## Search for the share of P replaced by As that gives AlP (zinc blende) a target density

At which share of P replaced by As does AlP (zinc blende) have a density of 2.278 g/cm³? A deviation of up to 0.080 g/cm³ is accepted. The search uses GFN1-xTB calculations run in tblite. Calculations can be performed at 0, 16.7, 66.7, 83.3 and 100 % and at no other setting.

The search starts at 100 %. The result is 3.903 g/cm³. Step one took the extreme setting. The value came out too high. This leaves settings on a single side. 66.7 % is chosen next. The result is 3.371 g/cm³. The last change helped but fell short. The next setting, 0 %, lies further in the same direction. It gives 2.238 g/cm³. This matches the target of 2.278 g/cm³ closely enough. The search ends. Interpolating between the runs gives about 2.4 % for exactly 2.278 g/cm³.

The table that follows records each run of the procedure above in its order of execution.

| share replaced (%) | density (g/cm³) |
|---|---|
| 100 | 3.903 |
| 66.7 | 3.371 |
| 0 | 2.238 |